**Worked example: which of the crystals with the hcp structure has the wanted Fermi velocity**

Problem: which of 10 crystals with the hcp structure has a Fermi velocity of 2.39 ×10⁵ m/s, within 0.20 ×10⁵ m/s? We calculate the Fermi velocity one candidate at a time, with optB88-vdW in CP2K.

Before starting, we collect the volume per atom of each candidate. These results come from earlier calculations and appear in the table below.

| candidate | volume per atom (Å³) |
|---|---|
| Y | 32.2 |
| Zr | 23.4 |
| Ru | 13.8 |
| Ta | 18.7 |
| Os | 14.3 |
| Hf | 22.4 |
| Ti | 17.1 |
| Au | 18.0 |
| Re | 14.9 |
| Sc | 24.1 |

We can use a trend found in earlier results for crystals with the hcp structure. In these crystals, the Fermi velocity is mostly lower where the volume per atom is larger. That guides our choice. Step 1: calculate Ru. The result is 6.79 ×10⁵ m/s. This is too high. So we choose a crystal with a larger volume per atom: Hf, with 22.4 Å³. It gives 4.00 ×10⁵ m/s. Too high. Next comes Sc, with a larger volume per atom of 24.1 Å³. It yields 2.33 ×10⁵ m/s. The value matches the target within the tolerance. This crystal is the one sought, found after three runs.